The task is to find, among 12 crystals of space group P-6m2, a crystal whose volume per atom is 17.496 Å³ to within 0.600 Å³. The volume per atom is computed with PBE+U in VASP, one crystal after another. The mean atomic mass is already known for every candidate and is listed below.

| candidate | mean atomic mass (u) |
|---|---|
| Eu4Zn3Si5 | 78.7 |
| EuRh6Si3Ge | 84.2 |
| Ti4TeS3 | 51.9 |
| Sc2InCuO4 | 41.5 |
| EuRh6Si4 | 80.2 |
| Ba3Eu2Hg5Sn | 167.1 |
| Ti4TeO3 | 45.9 |
| Ti4TeSe3 | 69.5 |
| Eu4Au9Pd13 | 144.8 |
| GdHg3Rh3Ge4 | 123.5 |
| GdPd6As4 | 99.6 |
| Ba3Gd2Al5Sn | 89.1 |

In earlier work on crystals of space group P-6m2, crystals with a higher mean atomic mass mostly had a larger volume per atom. We rely on this trend, within crystals of space group P-6m2, to pick the next candidate.

The first calculation, for Ti4TeSe3, gives 18.892 Å³.

That is too high, so the next candidate has a lower mean atomic mass: Ti4TeS3, with 51.9 u. It gives 16.979 Å³.

This is the crystal that meets the target of 17.496 Å³, so the search is complete.